In this search, the setting that changes is the biaxial strain in the (001) plane, and the goal is a mean nearest-neighbour distance of 2.456 Å for Cu2ZnSnSe4 (I-4), within 0.001 Å. All runs use PBE+D3(BJ) in SIESTA 5.4.2. It helps to keep in mind that the calculations cover just -2.25, -1.5, -0.75 and 0 %, and nothing beyond these settings.

We begin at -1.5 %, which gives 2.449 Å. It is known that stretching a crystal usually moves its atoms apart. Because the result obtained so far is too low, the next run uses 0 %, and it yields 2.456 Å. That result lies within the tolerance, and the search ends here, after two runs.